# Screening of phosphorus-doped crystals for a target change in volume per atom

A search is made among 14 phosphorus-doped crystals for a change in volume per atom of -2.13 %, within 0.10 %. One candidate at a time is calculated, with PET-OMat-S+D3(BJ) in UPET 0.3.1. The candidates and their distance to the site's neighbours, taken from earlier calculations:

\begin{tabular}{lrrr}
\hline
candidate & crystal structure & defect & mean distance to neighbours (Å) \\
\hline
Mg8SiGe3 & Pm-3m & P-doped, cell of 24 atoms & 2.74 \\
Sb2TeSe2 & R-3m & P-doped, cell of 35 atoms & 2.90 \\
W2Mo2SeS7 & Cm & P-doped, cell of 24 atoms & 2.45 \\
AlInS3 & R3c & P-doped, cell of 30 atoms & 2.49 \\
Bi3SbTe6 & P1 & P-doped, cell of 30 atoms & 2.76 \\
WMoSe2S2 & P3m1 & P-doped, cell of 24 atoms & 2.43 \\
Sb2S3 & C2/m & P-doped, cell of 30 atoms & 2.60 \\
InAg2BSe4 & I-4 & P-doped, cell of 32 atoms & 1.93 \\
WMoSe4 & P-3m1 & P-doped, cell of 36 atoms & 2.44 \\
Zn2SeS & P6\_3mc & P-doped, cell of 32 atoms & 2.28 \\
BN & wurtzite & P-doped, cell of 36 atoms & 1.79 \\
ZrHfS4 & P-3m1 & P-doped, cell of 36 atoms & 2.57 \\
YSiTe3 & P-31m & P-doped, cell of 30 atoms & 2.18 \\
MgTe & wurtzite & P-doped, cell of 36 atoms & 2.45 \\
\hline
\end{tabular}

Among phosphorus-doped crystals, a larger distance to the site's neighbours has mostly gone with a smaller change in volume per atom in earlier results. The choice is guided by this.

1. The first candidate is P-doped InAg2BSe4, with a change in volume per atom of -1.27 %.
2. Above target, so the next candidate has a larger distance to the site's neighbours: P-doped YSiTe3 at 2.18 Å, giving -1.95 %.
3. From a straight line through the two latest results, a distance to the site's neighbours of about 2.25 Å is expected to meet the target. P-doped Zn2SeS, with 2.28 Å, is nearest among the remaining ones. Result: 0.48 %.
4. For P-doped Zn2SeS, the result went the wrong way, contrary to expectation from the distance to the site's neighbours. Other factors evidently play a part. The search is continued. Since the last value exceeds the target, a candidate with a larger distance to the site's neighbours is chosen. P-doped Mg8SiGe3 (2.74 Å) gives -1.59 %.
5. The last two results, joined by a straight line, point to a distance to the site's neighbours of about 2.86 Å. Nearest among those left is P-doped Sb2TeSe2 (2.90 Å), which gives -2.43 %.
6. A straight line through the last two points meets the target at a distance to the site's neighbours of about 2.84 Å. P-doped Bi3SbTe6 is taken as nearest, at 2.76 Å, and gives -2.09 %.

The crystal sought has been found.